Finding the biaxial strain in the (001) plane that gives Mo (bcc) the volume per atom we want

I searched for the biaxial strain in the (001) plane at which the volume per atom of Mo (bcc) is 15.492 Å³, give or take 0.020 Å³, using PET-OMAD-S in UPET. Only 0, +0.8, +1.6 and +2.4 % are available as settings for these runs.

Starting at 0 %, the calculation gave 15.332 Å³. With the current value too low, and given that stretching a crystal usually gives it more volume, the sensible next step was +0.8 %. It produced 15.479 Å³. That was close enough, so the search ended after two runs.